**Finding the pressure for a target mean nearest-neighbour distance in Ni (fcc)**

At which pressure does the mean nearest-neighbour distance of Ni (fcc) come to 2.438 Å? The answer is found by calculations with PBEsol in VASP. A deviation of up to 0.002 Å is accepted. Only the settings 0, 3, 6 and 12 GPa are available for runs.

The starting setting is 0 GPa. The calculated value there is 2.447 Å. The current value is too high. It is known that pressure usually brings the atoms closer together. The search therefore moves to 3 GPa, which gives 2.437 Å. The result matches the target of 2.438 Å within the tolerance. No further runs are needed. Interpolation gives about 2.70 GPa as the setting for exactly 2.438 Å.